At which share of Hf replaced by Ti does the lattice parameter c of Hf8C5 (R-3m) reach 15.8537 Å, within 0.0500 Å? Calculations with PBEsol in Quantum ESPRESSO answer this. Runs are possible at 0, 12.5, 50, 75 and 100 %, and not at any setting in between.

The first run, at 50 %, gives 15.2956 Å. With the result too low and only one point so far, a second run at 0 % is needed. It yields 15.8721 Å. Since this falls within the tolerance, the search is complete after two runs.